# Memo: which of the crystals of three elements meets the wanted effective hole mass

I am looking for a crystal among 8 crystals of three elements whose effective hole mass is 0.258 mₑ, give or take 0.020 mₑ. Each candidate is calculated separately with r2SCAN in VASP. Earlier calculations give the band gap for each candidate, as follows.

```
candidate  structure  band gap (eV)
Al2PN         Pmc2_1          1.002
Zr3HfS8           P1          1.042
Zr4S5O3           Pm          1.068
MgHgO2          R-3m          2.274
VCu3Se4        P-43m          0.995
Al7Sb3P4         R3m          0.473
Li12Bi3Sb      Pm-3m          0.827
Al3GaOs2          C2          0.571
```

For crystals of three elements, earlier results link a larger band gap to a larger effective hole mass in most cases. That guided which candidate I took. I began with Al3GaOs2. Its effective hole mass comes out as 0.186 mₑ. That is too low, so the next candidate should have a larger band gap. I chose VCu3Se4, whose band gap is 0.995 eV. It gives 0.608 mₑ. The value lies above the target, which points to a smaller band gap. The next candidate is Li12Bi3Sb, with 0.827 eV, and it yields 0.252 mₑ. This is the crystal I was looking for, so the search ends here.